The question is which of 12 crystals that contain zirconium has a formation energy of -0.5916 eV/atom, within 0.1000 eV/atom. I calculate the formation energy with r2SCAN in the unnamed plane-wave code, one candidate at a time. We already have the mean nearest-neighbour distance for every candidate from earlier calculations. They are:

```
candidate   structure  mean nearest-neighbour distance (Å)
ZrTiCo2P2       P-4m2                                2.391
Zr4Si3Ge5          Cm                                2.634
BaZrTi2O7        Imma                                2.018
ZrTiGe         P4/nmm                                2.647
Zr2RuB       P6_3/mmc                                2.491
Zr3TiO8         Pm-3m                                2.148
MgZrO3            R3c                                2.040
ZrTiPb2O6         R3m                                2.053
ScZrHg6         P-6m2                                3.023
SrZrAg2Te4       Cmm2                                2.839
ZrHfC2         P4/nmm                                2.321
ZrTa             Cmmm                                2.938
```

The choice follows a trend from earlier results for crystals that contain zirconium: a larger mean nearest-neighbour distance mostly comes with a higher formation energy.

First comes ZrTiGe. Its formation energy is -0.4872 eV/atom. Since the result lies above the target, I pick Zr4Si3Ge5, whose mean nearest-neighbour distance is smaller at 2.634 Å. It gives -0.6280 eV/atom. This lies within the tolerance, so the search ends with this crystal after two runs.